Using the unnamed code and rVV10, a series of runs was performed on Zr2Hf3Se7S3 (P3m1) to locate the biaxial strain in the (0001) plane at which its band gap equals 0.44 eV within 0.01 eV. The setting may take the values -0.75, 0, +0.75 and +1.5 % and no others.

Starting at 0 %, the calculation returns 0.26 eV. This is below the target. Since a single run does not show which direction to take, a second run is made at -0.75 %, giving 0.16 eV. A straight line through the last two runs reaches the target at about +1.35 %. The nearest available setting, +1.5 %, gives 0.44 eV. The tolerance is satisfied with this run, which concludes the search after three runs.